The question in this part is which of 11 films that contain oxygen has an electron affinity of 3.7 eV, within 0.1 eV, where the electron affinity is calculated for one candidate at a time with PBEsol in the unnamed plane-wave code. For each of the candidates, the mean nearest-neighbour distance had already been calculated previously, and the values are listed below.

| candidate | crystal structure | film | mean nearest-neighbour distance (Å) |
|---|---|---|---|
| VSbO4(100) | I-4m2 | 3.9 Å | 1.799 |
| Ag2CO3(001) | P2_1/m | 9.8 Å | 1.562 |
| Mg3Zn2O5(110) | I4/mmm | 4.2 Å | 2.098 |
| SrHfO3(001) | Pnma | 5.7 Å | 2.068 |
| LuGaO3(001) | C2/m | 6.0 Å | 1.888 |
| In2Ge2O7(110) | C2/m | 5.2 Å | 1.827 |
| MgO(10-10) | P6_3/mmc | 15.1 Å | 2.000 |
| NbNiO4(001) | P2/c | 7.5 Å | 1.850 |
| SiO2(001) | P4_12_12 | 5.3 Å | 1.570 |
| GeO2(101) | – | 7 Å, O at the surface | 1.785 |
| ZrTiO4(001) | P2/c | 7.6 Å | 1.922 |

The choice of candidates was guided by earlier results for films that contain oxygen, which show that those with a larger mean nearest-neighbour distance mostly have a smaller electron affinity.

The first candidate is NbNiO4(001), whose electron affinity comes out as 6.6 eV. The result is too high, which points to a larger mean nearest-neighbour distance. The next candidate is therefore Mg3Zn2O5(110), with a mean nearest-neighbour distance of 2.098 Å, and it gives 2.9 eV. The last two results give a straight line that reaches the target at a mean nearest-neighbour distance of roughly 2.044 Å, and SrHfO3(001), whose mean nearest-neighbour distance of 2.068 Å is nearest among those left, gives 2.1 eV. The value for SrHfO3(001) moved away from the target instead of toward it, so the mean nearest-neighbour distance is not the whole story, and further candidates were tried. Since the result is too low, I chose a crystal with a smaller mean nearest-neighbour distance next, namely LuGaO3(001) (1.888 Å), and it gives 4.4 eV. According to a straight line through the last two results, a mean nearest-neighbour distance of about 1.943 Å should meet the target. The closest of the remaining crystals is ZrTiO4(001), with 1.922 Å, which gives 3.7 eV. This meets the target of 3.7 eV within the tolerance, so the search ends with this crystal after five runs.